Which of 12 crystals that contain indium has a longitudinal speed of sound of 5.5 km/s, within 0.2 km/s? We calculate the longitudinal speed of sound one candidate at a time with MACE-MPA-0 in MACE.

The known mean atomic mass of all candidates is listed in the following table.

| candidate | mean atomic mass (u) |
|---|---|
| Al3InO6 (C2/m) | 29.18 |
| In2SeS (Pmn2_1) | 85.17 |
| LiInO2 (P-6m2) | 38.44 |
| Ti3InO6 (R3) | 35.44 |
| AlIn2Sb2P (I-4m2) | 88.52 |
| Y4Sc2AlInN8 (P1) | 43.71 |
| Be4InAu3 (R3) | 92.72 |
| ScInCdSe4 (P222) | 84.01 |
| AlIn4Sb2As3 (R3m) | 95.45 |
| ScInCu2O4 (C2/m) | 43.86 |
| In2AsO5 (P-1) | 48.07 |
| In3SbN2 (Imm2) | 82.37 |

For crystals that contain indium, earlier results link a higher mean atomic mass to a lower longitudinal speed of sound in most cases. Candidates are picked with this in mind.

We begin with Al3InO6, which gives 7.6 km/s. Too high. The next choice is In2AsO5, whose mean atomic mass of 48.07 u is higher, and its result is 4.9 km/s. Linear estimate from the last two results: a mean atomic mass of about 43.87 u. The nearest remaining candidate, ScInCu2O4 at 43.86 u, gives 5.6 km/s. The result is close enough to 5.5 km/s, and this crystal completes the search.